Picking one of the crystals of space group P3m1 that contain platinum by its elastic constant C12

Here is our question. Which of 10 crystals of space group P3m1 that contain platinum has an elastic constant C12 of 95.53 GPa, within 5.00 GPa? We calculate the elastic constant C12 for one candidate at a time, using PBEsol in VASP.

Before we start, let us look at what is known. Earlier calculations provide the formation energy of each candidate. The table lists them.

| candidate | formation energy (eV/atom) |
|---|---|
| AlCuPt2 | -0.33 |
| Pt2Te2SeS | -0.39 |
| Al3CuPt | -0.61 |
| AlCuPt | -0.35 |
| Al3NiPt | -0.80 |
| NiPtRu2 | 0.03 |
| CoNiPt | 0.01 |
| HgPtS2 | -0.28 |
| Ba2NiPtO6 | -1.72 |
| FeNiPt | -0.04 |

We can use earlier results for crystals of space group P3m1 that contain platinum. In these, a higher formation energy usually comes with a higher elastic constant C12. So the formation energy helps us choose.

We start with Ba2NiPtO6. The calculation gives 50.31 GPa. The target is higher than this. We move to a crystal with a higher formation energy. That is Al3NiPt, at -0.80 eV/atom. The result is 98.75 GPa. That is a match. The crystal meets the target of 95.53 GPa, and the search ends after two runs.